We want to find the biaxial strain in the (100) plane at which Al7GaSb4As4 (Cm) has a mean nearest-neighbour distance of 2.542 Å, give or take 0.003 Å. To find it, we run PET-MAD-S 1.6 in UPET 0.3.1. We can only run the calculation at a fixed set of settings, namely -1.5, 0, +1.5 and +3 %.

The first run, at 0 %, gives 2.524 Å. The value so far is too low. We know that stretching a crystal usually moves its atoms apart, so the next setting should lie on the side that corrects this. That points to +1.5 %, which gives 2.543 Å. This is close enough to the target of 2.542 Å, and we can stop.